## Screening crystals that contain yttrium for a target maximum zone-centre phonon frequency without LO shift

This search looked for a crystal among 16 crystals that contain yttrium whose maximum zone-centre phonon frequency without LO shift was 699 cm⁻¹ to within 20 cm⁻¹. Each candidate was calculated separately with PBE in VASP. The following values of mean nearest-neighbour distance, one per candidate, came from earlier calculations.

```
candidate   structure  mean nearest-neighbour distance (Å)
YS          rock salt                               2.7638
RbYS2            R-3m                               2.9179
YScInN3          P3m1                               2.3319
LaYGa2O6        P-3m1                               2.0201
YC2            P6/mmm                               2.0937
Y2ZnRh         P4/mmm                               3.0125
YAgO2            R-3m                               2.3747
Y3GaN4           P3m1                               2.1618
LuYAl2O6          R32                               1.9639
LuY2Ni3Sb3       P3m1                               2.7196
LaYAl2O6        P-3m1                               1.9595
Y2O3             R-3c                               2.2441
YAlN2             R3m                               2.0024
Y2AlInN4        I-4m2                               2.1730
Y2Zr2O7         Fd-3m                               2.1447
Y2Te2O          P-6m2                               2.7354
```

Earlier results for crystals that contain yttrium showed that those with a larger mean nearest-neighbour distance mostly had a lower maximum zone-centre phonon frequency without LO shift. This guided the choice of candidates.

The first calculation, for Y2Te2O, gave 291 cm⁻¹. The result was below the target, so the next candidate had a smaller mean nearest-neighbour distance. This was LaYGa2O6 (2.0201 Å), which gave 699 cm⁻¹. With a result within the tolerance around the target of 699 cm⁻¹, this crystal was taken as the match after two runs.